Search among films with (100) faces for a given electron affinity

Which of 11 films with (100) faces has an electron affinity of 1.502 eV, within 0.100 eV? Candidates are calculated one after another with PBE0@PBE, run in GPAW 26.7.0. A separate PBE relaxation preceded these calculations.

Known band gap of the candidates, from previous calculations:

| candidate | crystal structure | film | band gap (eV) |
|---|---|---|---|
| BaBrCl(100) | P4/nmm | 9.9 Å | 6.6 |
| Cs2Se3(100) | Cmc2_1 | 4.1 Å | 3.1 |
| Ba4In2Te2S5(100) | P4/mbm | 4.2 Å | 3.2 |
| MgZnO2(100) | Pmn2_1 | 5.0 Å | 4.7 |
| SiO2(100) | P4_12_12 | 7.6 Å | 8.3 |
| AlGa3InP5(100) | – | 9 Å, In at the surface | 2.6 |
| GeSnO4(100) | P-42_1m | 9.3 Å | 3.7 |
| Ga3As2P(100) | Imm2 | 8.0 Å | 2.5 |
| CaPbO2(100) | Pmma | 4.9 Å | 3.8 |
| Tl2CdSnTe4(100) | I-42m | 4.3 Å | 1.9 |
| Cd3TeSeS(100) | Imm2 | 4.4 Å | 3.1 |

Earlier results for films with (100) faces show that those with a larger band gap mostly have a smaller electron affinity. This was used to guide the choice. For Tl2CdSnTe4(100), taken first, the electron affinity is 4.033 eV. Too high. Next comes MgZnO2(100), whose band gap is larger (4.7 eV). Result: 2.862 eV. Linear estimate: a band gap of about 8.0 eV. Nearest remaining candidate: SiO2(100), at 8.3 eV. Result: 1.519 eV. This crystal matches the target, so the search is stopped. Total: three runs.